Search for the share of Zn replaced by Mg at which LiZnAs (half-Heusler) reaches a set Debye temperature

Using UPET 0.3.1 with PET-OMAD-S, I determine at which share of Zn replaced by Mg the Debye temperature of LiZnAs (half-Heusler) is 384.5 K, to within 2.0 K. The set of settings I can compute is fixed to 0, 25, 50, 75 and 100 %, and no other setting can be checked.

Run 1 is at 0 %. It gives 376.1 K. I began at the extreme setting of the range. That result fell short of the target, which leaves only the settings on one side. With 50 % I get 388.8 K. Drawing a straight line through the last two runs puts the target at roughly 33 %. I take 25 %, the nearest available, and get 380.7 K. I stop here with no setting inside the tolerance. The results for the adjacent settings 25 % and 50 % lie on either side of 384.5 K. Of these, 25 % comes closer, at 380.7 K. Interpolating linearly between them, I would expect the target at about 37 %.